# A search among crystals of space group Pmm2 that contain oxygen for a wanted minimum direct gap

The question is this. Which of 9 crystals of space group Pmm2 that contain oxygen has a minimum direct gap of 1.000 eV, within 0.080 eV? The minimum direct gap is calculated for one candidate at a time, with PBE in GPAW.

For each candidate, the formation energy has already been calculated. We collect these values here.

```
candidate    formation energy (eV/atom)
BaSrTi2O6                         −3.09
Mg3Zn2Cd3O8                       −1.65
Ta3SbO10                          −2.35
Ta3VO10                           −2.56
WSnO5                             −1.72
Zr3HfO8                           −3.42
NaInSO                            −1.13
BaMgTi2O6                         −2.90
BaCaTi2O6                         −3.07
```

Among crystals of space group Pmm2 that contain oxygen, a higher formation energy mostly goes with a smaller minimum direct gap. We use this to guide the search.

First, BaMgTi2O6 is calculated. Its minimum direct gap is 3.041 eV. This is too high. The next candidate should have a higher formation energy. We take Mg3Zn2Cd3O8, with a formation energy of −1.65 eV/atom. It gives 0.960 eV. The search is complete after two runs. This is the crystal sought.